For ZrSnSe4 (single layer), the question is at which biaxial strain in its plane the mean nearest-neighbour distance reaches 2.7011 Å, within 0.0010 Å. Calculations with r2SCAN in VASP answer it one run at a time. Only the following settings can be computed: -1.5, -0.75, 0, +0.75 and +1.5 %.

The search opens at 0 %, with a result of 2.6946 Å. It is known that stretching a crystal usually moves its atoms apart. Because the result obtained so far is too low, the next run uses +1.5 %, and it yields 2.7072 Å. If the result changed in a straight line, the target would lie at about +0.77 %. The run at +0.75 %, the nearest available setting, gives 2.7008 Å. The target of 2.7011 Å has now been reached closely enough, and the search finishes after three runs.